**Finding the volume per atom that gives Rh (bcc) the wanted pressure**

This search concerns Rh (bcc). We want the volume per atom at which its pressure is -20 GPa, within 2 GPa. All runs use r2SCAN in VASP. The available settings are 13.562, 13.717, 13.863, 13.895, 14.47, 14.473 and 15.823 Å³. No other values can be used.

The search starts at 13.562 Å³, with a result of 12 GPa. With 13.717 Å³ we get 9 GPa. We chose this setting because the last value was too high and a smaller volume means a higher pressure. We draw a straight line through the last two results. It meets the target at about 15.215 Å³. We run at 15.823 Å³, the closest setting we have, and get -21 GPa. That meets the target of -20 GPa. No more runs are needed.